Determination of the biaxial strain in the (0001) plane that yields a target in-plane stress in Si2GeC (R3m)

We determine the biaxial strain in the (0001) plane at which the in-plane stress of Si2GeC (R3m) reaches 1.6 GPa to within 0.2 GPa, using PET-OMat-S calculations performed with UPET. Calculations could be carried out only at -1.6, -0.8, +0.8 and +1.6 %.

An initial calculation at -1.6 % yields -2.1 GPa. The current value is too low. As more stretching needs more tensile stress, the appropriate next setting is -0.8 %, for which the calculation returned -1.1 GPa. A straight line through the last two runs reaches the target at approximately +1.36 %. The nearest available setting, +1.6 %, gives 2.2 GPa. A linear estimate from the last two runs gives about +1.16 %. The nearest setting that can be used is +0.8 %, yielding 1.1 GPa. With the target of 1.6 GPa falling between the results for +0.8 % and +1.6 %, and no further setting available between them, the search ends without a result inside the tolerance. The nearest value, 1.1 GPa, is obtained for +0.8 %. By linear interpolation, the target would correspond to approximately +1.16 %.